# Adjusting pressure to reach a target lattice parameter c in In2CdGeO6 (P-6m2)

At which pressure does the lattice parameter c of In2CdGeO6 (P-6m2) reach 12.30 Å, within 0.04 Å? We answer this with calculations using PBE in VASP. Runs can be done at 0, 4, 8 and 16 GPa, and at no other setting.

The first setting tried is 4 GPa, which gives 12.39 Å. The next run uses 16 GPa and gives 11.83 Å. This choice follows from two facts: the value so far is too high, and pressure usually shortens the lattice parameters. The results at 4 GPa and 16 GPa enclose the target. A run at 8 GPa, between them, gives 12.17 Å. The target of 12.30 Å lies between the results of 4 GPa and 8 GPa. These two settings are neighbours, so there is nothing left to try between them, and neither result is within the tolerance. The closer result belongs to 4 GPa, at 12.39 Å. By linear interpolation, the target would be reached at about 5.6 GPa.